## Searching crystals of space group Pm-3 for a wanted formation energy

Which of 11 crystals of space group Pm-3 has a formation energy of -0.1576 eV/atom, within 0.0100 eV/atom? We calculate the formation energy for one candidate at a time, with PBE in Quantum ESPRESSO. Each candidate's volume per atom is known from earlier calculations and is shown below.

| candidate | volume per atom (Å³) |
|---|---|
| Nb6GaSn | 18.1 |
| CaMgPt6O8 | 12.3 |
| V6FeNi | 12.6 |
| V6NiCu | 12.9 |
| Ta6AuSb | 18.3 |
| Nb6AuIr | 17.6 |
| GaMo6Sb | 16.0 |
| GaMo6As | 15.2 |
| Nb6SiAs | 16.8 |
| Nb6HgSn | 18.7 |
| AlMo6Si | 15.0 |

In earlier results for crystals of space group Pm-3, the formation energy mostly rises with the volume per atom, so a larger volume per atom points to a higher formation energy. This guides our choice. First comes Nb6SiAs: -0.3731 eV/atom. This lies below the target. A crystal with a larger volume per atom comes next, namely Nb6HgSn (18.7 Å³), and the result is -0.0069 eV/atom. A straight line through the last two results puts the target at a volume per atom of about 17.9 Å³. Of the crystals left, Nb6GaSn (18.1 Å³) comes nearest, and it gives -0.1611 eV/atom. Nb6GaSn gives -0.1611 eV/atom, close enough to -0.1576 eV/atom, so the search ends here after three runs.